For KLaZrSnO6 (I-4), we search for the biaxial strain in the (110) plane that brings the minimum direct gap to 6.31 eV. A result within 0.04 eV counts as a match. The method is HSE06@PBE, and the program is GPAW. The structures used here come from an earlier relaxation with r2SCAN. Only the following settings are possible for the runs: -2, -1, 0, +1 and +2 %.

The first run is at 0 %. It gives 5.98 eV. This is too low. One run does not show which way to go. So we make a second run at +2 %. It gives 5.62 eV. From the last two runs, a straight line puts the target near −1.8 %. We use −2 %, which is nearest. This gives 6.33 eV. This is within the tolerance, and the search is finished.

Table of all runs, in the order they were carried out:

| strain (%) | minimum direct gap (eV) |
|---|---|
| 0 | 5.98 |
| 2 | 5.62 |
| −2 | 6.33 |